The biaxial strain in the (100) plane at which the band gap of ZnCd2Te2Se (Imm2) equals 0.37 eV, to within 0.02 eV, is found by calculations in VASP with PBE. Runs can be carried out at 0, +1, +2 and +3 % and at no other setting.

A first calculation at 0 % returns 0.48 eV. The first run, made at the end of the available range, gave too high a value. This leaves the settings on one side only. Of these, +2 % is next, and it yields 0.27 eV.

A straight line through the last two runs reaches the target at about +1.0 %. The nearest available setting is +1 %, which gives 0.38 eV. The result lies within the tolerance, and the search stops here, after three runs.